Matching a wanted refractive index at 589 nm with excitons within crystals of space group I-42d

The aim here is to find, among 10 crystals of space group I-42d, one with a refractive index at 589 nm with excitons of 2.499 to within 0.020. Each candidate gets its own HSE06+BSE calculation in VASP 6.6.1, one after the other. All geometries come from an earlier relaxation with r2SCAN.

Each candidate's mean atomic mass is known in advance, and the list is below.

\begin{tabular}{lr}
\hline
candidate & mean atomic mass (u) \\
\hline
GaAlN2 & 31 \\
NaBO2 & 16 \\
SiS2 & 31 \\
MgSiN2 & 20 \\
BeGeN2 & 27 \\
LiGaSe2 & 59 \\
BeSiN2 & 16 \\
CaSiN2 & 24 \\
NaPN2 & 20 \\
CuPN2 & 31 \\
\hline
\end{tabular}

Earlier results for crystals of space group I-42d show that those with a higher mean atomic mass mostly have a higher refractive index at 589 nm with excitons. We use this to guide the choice.

First up is BeSiN2, with a refractive index at 589 nm with excitons of 2.176. To bring the value up to the target, we chose a crystal with a higher mean atomic mass, namely SiS2 at 31 u. The result is 2.495. This is the one we were looking for, found after two runs.